# Finding the share of Ta replaced by Nb that gives Ta2O5 (Pbam) a chosen band gap

At which share of Ta replaced by Nb does the band gap of Ta2O5 (Pbam) reach 2.796 eV, within 0.020 eV? We answer this with calculations using PBE in VASP 6.6.1. Only the following settings can be used in a run: 0, 25, 50, 75 and 100 %.

Starting at 50 %, the calculation gives 2.695 eV. The value is below the target. With only one run we cannot tell which way to move, so we try 75 %. The result is 2.560 eV.

A straight line through the last two runs reaches the target at about 31 %. The nearest available setting is 25 %, and it gives 2.799 eV. The value is close enough to the target of 2.796 eV, so no further run is needed.